The volume per atom of W2Mo2SeS7 (P3m1) depends on the biaxial strain in the (0001) plane. The aim is a value of 18.061 Å³, within 0.060 Å³. The runs use PBE+D3(BJ) in VASP. Calculations are available only at -2, -1, 0, +1 and +2 %.

The first run is at +1 %. It gives 17.917 Å³.

A result that is too low calls for a change of setting. The change is chosen because stretching a crystal usually gives it more volume. +2 % is taken next. It yields 18.216 Å³. +1 % and +2 % are neighbouring settings. The target of 18.061 Å³ lies between their results. Neither result is within the tolerance. The closer one is +1 %, with 17.917 Å³. A straight line between the two results reaches the target at about +1.5 %.